For Se (P3_121), we search for the strain along [11-20] under uniaxial stress that yields a density of 5.394 g/cm³ within 0.006 g/cm³, running PBE+D3(BJ) calculations in GPAW. Runs are available at -2, -1, 0, +1 and +2 % and at no other settings.

At 0 %, the first calculation yields 5.420 g/cm³. The search now has a value that is too high. Because stretching a crystal usually lowers its density, it turns to +2 %, and this run produces 5.365 g/cm³. The two most recent runs define a straight line that meets the target at about +0.9 %. The run at +1 %, the nearest available setting, gives 5.392 g/cm³. This meets the target of 5.394 g/cm³ within the tolerance, so no further runs are needed.

The runs discussed above appear in order in the following table.

```
strain (%)	density (g/cm³)
0	5.420
2	5.365
1	5.392
```